The question is which biaxial strain in the (001) plane brings the volume per atom of Fe2CoPd (P4/mmm) to 11.968 Å³, within 0.006 Å³. Calculations with PBEsol in VASP answer it. The available settings are -1.5, -1, -0.5 and 0 %. No others can be run.

The first run, at 0 %, gives 12.091 Å³. The value so far is too high. It is known that stretching a crystal usually gives it more volume. This points to -0.5 %. The run there gave 12.048 Å³. Fitting a straight line to the last two points puts the target at about -1.43 %. The run at -1.5 %, the nearest option, gives 11.969 Å³. This is within the tolerance. The search ends.